For Al2CS (R3m), we look for the biaxial strain in the (0001) plane at which the density comes to 2.676 g/cm³, allowing a deviation of 0.006 g/cm³. Each run uses PBE in VASP 6.6.1. Calculations are available only at the following settings: -3, -2, -1 and 0 %.

Starting at -3 %, the calculation yields 2.720 g/cm³.

Recall that stretching a crystal usually lowers its density. The value so far being too high, the next run takes -2 %, and the result is 2.675 g/cm³.

The search ends at -2 % with 2.675 g/cm³, after two runs.

Between the runs, an interpolation puts exactly 2.676 g/cm³ at roughly -2.02 %.